# Finding the biaxial strain in its plane that gives Sb4Te5Se (single layer) a chosen film height

Using PET-MAD-S 1.6 in UPET 0.3.1, I searched for the biaxial strain in its plane at which Sb4Te5Se (single layer) has a film height of 7.21 Å, with a tolerance of 0.01 Å. Only a fixed set of settings was available for the calculations, namely 0, +0.5, +1 and +2 %, so the answer has to be one of these.

A first run was made at 0 %, and the result is 7.36 Å. The first run used the setting at one end of the available range, and the value it gave was too high. This meant that only the settings on one side of it were left to try, so the next run used +1 %, which gave 7.29 Å. A straight line through the last two runs reaches the target at about +2.14 %. The nearest available setting is +2 %, which gives 7.21 Å. This lies close enough to the target of 7.21 Å, and the search was therefore stopped after three runs.

A summary of each run, in the sequence in which they were made, is given in the table below.

```
strain (%)  height (Å)
0                 7.36
1                 7.29
2                 7.21
```